Adjusting share of O replaced by S to set the density of SiGeO4 (I-4)

The question was at which share of O replaced by S the density of SiGeO4 (I-4) reached 2.969 g/cm³, within 0.008 g/cm³. It was answered with PBEsol calculations in Quantum ESPRESSO 7.5. Runs were available for 0, 25, 50, 75 and 100 %, and only for these.

The search began at 50 %, which gave 2.859 g/cm³.

A second run was made at 0 %, because the value was too low and one run did not show the direction. This run gave 2.963 g/cm³.

The search ended here, since the result was within the tolerance.